Biaxial strain in the (001) plane required for a specified in-plane stress in ScN (rock salt)

At which biaxial strain in the (001) plane does the in-plane stress of ScN (rock salt) come to -12.4 GPa, within 2.0 GPa? Calculations with LDA in CP2K 2026.2 answer this. Calculations can be carried out for -3, -1.5, +1.5 and +3 % only, and at no other setting.

Starting at -3 %, the calculation gives -18.1 GPa. Value so far: too low. Known behaviour: more stretching needs more tensile stress. Next setting: +1.5 %, result 6.9 GPa. By a linear estimate, the target lies at about -2.0 %. Running at the nearest available setting, -1.5 %, gives -8.1 GPa. The results for the adjacent settings -3 % and -1.5 % enclose -12.4 GPa, yet each lies outside the tolerance. The closest result belongs to -1.5 % and amounts to -8.1 GPa. Joining the two results by a straight line gives an estimate of about -2.1 % for the target.